Which of the crystals of space group P3m1 has the wanted minimum direct gap

This section searches 11 crystals of space group P3m1 for one with a minimum direct gap of 3.546 eV. A deviation of 0.070 eV is allowed. Each candidate is calculated separately with r2SCAN in VASP 6.6.1. For each candidate, the formation energy is already known from earlier work. The table shows these values.

```
candidate   formation energy (eV/atom)
Zn6SeS5                         -0.951
MgHg2S3                         -0.672
Ga3As2P                         -0.470
AlGaSbAs                        -0.313
Zn6Te3Se2S                      -0.681
La2YSc3O9                       -3.665
Al5In3N8                        -0.979
SrGaSiH                         -0.511
Zn3Pb3Te5S                      -0.423
YAlBN3                          -0.864
SiGe7                            0.018
```

The choice of candidate follows earlier results. For crystals of space group P3m1, the minimum direct gap mostly falls as the formation energy rises.

The first crystal to be calculated is Zn6SeS5. It gives 2.228 eV. This is too low. The next choice is Al5In3N8, which has a lower formation energy of -0.979 eV/atom. Its result is 0.756 eV. The result for Al5In3N8 is further from the target than before. The rule of thumb predicted the opposite. So the formation energy does not explain everything. The search continues from here. Since the value is too low, the search moves to a lower formation energy. The next candidate is La2YSc3O9, with -3.665 eV/atom. It gives 3.594 eV. This crystal meets the target. No further candidates need to be checked.